The task is to find which of 11 crystals that contain oxygen has a mean nearest-neighbour distance of 2.182 Å, to within 0.020 Å. We work through the candidates one by one. The calculations use SevenNet-0 in SevenNet.

The following table lists the mean atomic mass of the candidates, which is already known.

| candidate | structure | mean atomic mass (u) |
|---|---|---|
| K3PtO2 | P4_2/mnm | 57 |
| Sr2TiPbO6 | I4/m | 53 |
| HfTiO | P2/m | 81 |
| Ba2TaSnO6 | P4/mmm | 67 |
| Ba2NbBiO6 | Amm2 | 67 |
| TiNbO4 | P-4m2 | 34 |
| TiO2 | Pbca | 27 |
| SiP2O7 | P6_3/m | 20 |
| SnSiO4 | P6_3 | 35 |
| HfSi2GeO8 | I-4 | 36 |
| BaCuO3 | P6_3/mmc | 50 |

For crystals that contain oxygen, earlier results show that the mean atomic mass and the mean nearest-neighbour distance mostly rise together. So a higher mean atomic mass points to a larger mean nearest-neighbour distance. I chose candidates with this in mind. We start with Ba2NbBiO6. The result is 2.156 Å. The value is too low, so the next crystal needs a higher mean atomic mass. We try HfTiO (81 u) and get 2.186 Å. This is within the tolerance. So this crystal is the one, found after two runs.